Determination of the biaxial strain in the (0001) plane at which CdCu2SnO4 (P-3m1) attains a prescribed volume per atom

It is asked at which biaxial strain in the (0001) plane the volume per atom of CdCu2SnO4 (P-3m1) reaches 15.316 Å³, within 0.030 Å³. The question is answered by calculations with PET-OMat-S in UPET 0.3.1. The settings open to calculation are restricted to -0.75, 0, +0.75 and +1.5 %.

The first run, at 0 %, gives 15.105 Å³. Because the current result is too low and stretching a crystal usually gives it more volume, the search proceeds to +0.75 %. The value found there is 15.253 Å³. Although the value moved towards the target, it did not reach it. The setting is therefore taken further, to +1.5 %, which gives 15.402 Å³. The search ends without a setting that satisfies the tolerance. The target of 15.316 Å³ is enclosed by the results for +0.75 % and +1.5 %, two neighbouring settings, and the smaller deviation is found at +0.75 %, where the value is 15.253 Å³. Linear interpolation places the target at about +1.07 %.